Which of 9 elemental crystals has a Debye temperature of 506 K, within 20 K? The Debye temperature is calculated with MACE-MPA-0 in MACE 0.3.16, one candidate at a time.

The following table lists the mean nearest-neighbour distance of each candidate, taken from earlier calculations.

```
candidate  structure  mean nearest-neighbour distance (Å)
Au               fcc                                2.946
Ag               hcp                                2.940
Ru               hcp                                2.666
Tc               hcp                                2.709
C           P6_3/mmc                                1.550
Os               hcp                                2.686
Y                fcc                                3.579
Ca               fcc                                3.921
W                bcc                                2.749
```

Since earlier results for elemental crystals show that those with a larger mean nearest-neighbour distance mostly have a lower Debye temperature, the mean nearest-neighbour distance of each candidate offered a guide to where its Debye temperature would lie.

The first result is that of Ag: 212 K.

The result is too low. Turning to a smaller mean nearest-neighbour distance, the next candidate is Ru (2.666 Å), which gives 580 K.

According to a straight line through the last two results, a mean nearest-neighbour distance of about 2.721 Å should meet the target. The closest of the remaining crystals is Tc, with 2.709 Å, which gives 384 K.

This is below the target, and Os is chosen next for its smaller mean nearest-neighbour distance of 2.686 Å. It yields 496 K.

The crystal therefore meets the condition, and no further candidates need to be checked.